The question is at which biaxial strain in the (001) plane the strain normal to the plane of NbV2In (Ama2) reaches 0.88 %, within 0.20 %. Calculations with PBE in GPAW 26.7.0 answer it. Runs can be carried out at -1.5, -0.75, +0.75 and +1.5 % and at no other settings.

We begin with a run at +0.75 %. This gives −0.92 %. At this point the value is too low. The relevant fact is that a crystal that is stretched in a plane usually gets thinner across it. This points to −1.5 % as the next setting. The run gives 1.79 %. A linear estimate from the last two runs puts the target near −0.74 %. The closest setting that can be used is −0.75 %. The run there gives 0.90 %. The search is complete. At −0.75 % the result is 0.90 %, close enough to 0.88 %.